Calculations with GFN1-xTB in tblite 0.8.0 determine at which biaxial strain in the (001) plane the volume per atom of AlInP2 (P-4m2) reaches 23.804 Å³ within 0.020 Å³. The accessible settings are limited to -1, -0.5, 0, +0.5 and +1 %.

At 0 %, the first run yields 23.751 Å³.

The current value is too low, and stretching a crystal usually gives it more volume. Accordingly, +0.5 % is tried next and yields 23.841 Å³.

No setting meets the tolerance. The target 23.804 Å³ lies between the results for the neighbouring settings 0 % and +0.5 %, and neither is close enough. The closest is +0.5 %, with 23.841 Å³. Linear interpolation reaches the target at about +0.29 %.